Reaching a target lattice parameter a in LaBi (rock salt) by adjusting the share of Bi replaced by Sb

For LaBi (rock salt), the aim is a lattice parameter a of 6.664 Å, within 0.005 Å. The share of Bi replaced by Sb is varied, and each setting is calculated with r2SCAN in the unnamed plane-wave code. Calculations are available only at 0, 25, 50, 75 and 100 %.

A first run at 25 % gives 6.636 Å.
The result lies below the target. A single run gives no direction, so the next run is at 75 %. This yields 6.587 Å.
The value went in the wrong direction. The next run, at 0 %, lies on the other side and gives 6.661 Å.
This lies within the tolerance of the target, and the search ends.